Suppose we need a crystal with a density of 6.96 g/cm³, within 0.10 g/cm³, from a set of 12 crystals that contain sulfur. Calculations with r2SCAN+D3(BJ) in VASP are done for one candidate after another.

The mean atomic mass of each candidate is already known and is listed below.

| candidate | structure | mean atomic mass (u) |
|---|---|---|
| In4Se3S | Pm | 91.03 |
| MoS2 | P6_3/mmc | 53.36 |
| WMoSeS3 | Cm | 75.82 |
| TiSn2Se3S3 | R3 | 68.71 |
| W2Se3S | P2_1/m | 106.11 |
| Pt2SeS3 | P-3m1 | 94.22 |
| Sb4Se3S3 | Pmn2_1 | 82.01 |
| CdS | WC type | 72.23 |
| TaNbMo2S8 | Pm | 60.19 |
| Hf4Te3SeS4 | P1 | 108.66 |
| W2Mo2Se3S5 | Cm | 79.73 |
| BiSbS3 | Immm | 85.38 |

In earlier results for crystals that contain sulfur, the mean atomic mass and the density mostly rise together, those with a higher mean atomic mass having a higher density. We follow this trend in choosing.

The first candidate is Pt2SeS3, and its density comes out as 8.13 g/cm³. This is too high, so we turn to a crystal with a lower mean atomic mass: W2Mo2Se3S5, with 79.73 u. It gives 7.00 g/cm³. The result for W2Mo2Se3S5, 7.00 g/cm³, is within the tolerance, so the search ends here after two runs.